The task was to set the strain along [100] under uniaxial stress so that MnCuO2 (P-1) had a volume per atom of 11.427 Å³, within 0.006 Å³. Calculations with r2SCAN in VASP answered it. Runs were possible only at -1, -0.5, 0, +0.5 and +1 %.

The search began at −0.5 %, which gave 11.444 Å³.
The current value was too high. The next step followed from the fact that stretching a crystal usually gives it more volume. We chose −1 %. It gave 11.416 Å³.
The target of 11.427 Å³ fell between the results for −1 % and −0.5 %. These were neighbours among the settings. Neither came within the tolerance. The search found no setting. The nearest result was 11.416 Å³, for −1 %. A linear estimate put the target at about −0.80 %.